We want to find the biaxial strain in the (001) plane at which the minimum optical phonon frequency of MgF2 (rutile) reaches 96.79 cm⁻¹, within 1.00 cm⁻¹. To answer this, we run PBE calculations in VASP. Keep in mind that runs are possible at -2, -1, 0, +1 and +2 % and at no other settings.

At -1 %, the first calculation yields 84.27 cm⁻¹. We are too low so far, but one point alone does not show the direction. A run at 0 % gives 90.76 cm⁻¹. A straight line through the last two runs reaches the target at about +0.9 %. The nearest setting available is +1 %, which gives 97.11 cm⁻¹. This is within the tolerance, so the search ends here.

To close, the runs are set out below in the sequence in which they were done.

```
strain (%)  min. optical phonon at Γ (cm⁻¹)
-1                                    84.27
0                                     90.76
1                                     97.11
```